This search looks for the pressure that gives LiI (rock salt) an effective hole mass of 0.70 mₑ, within 0.01 mₑ. All runs use PBEsol in Quantum ESPRESSO. The available settings are 0, 1.5, 3 and 6 GPa, and no others can be run.

At 0 GPa, the first calculation gives 0.75 mₑ. With the first run at one end of the range and its value too high, the remaining choices all lie on one side. Running 1.5 GPa gives 0.70 mₑ. With that, the result is inside the tolerance and no further runs are needed.